At which biaxial strain in the (0001) plane does the band gap of Cs2O (R-3m) reach 1.886 eV, within 0.005 eV? We answer this with HSE06 calculations in VASP. These calculations start from structures relaxed with PBEsol. Runs can be carried out only at -1, 0, +1 and +2 %, with no intermediate settings.

The search begins at -1 %, with a result of 1.960 eV.

The first run used a setting at one end of the available range and gave a value above the target, so only settings on one side remain. The next run, at +1 %, gives 1.887 eV. No further adjustment is required, as this result meets the tolerance.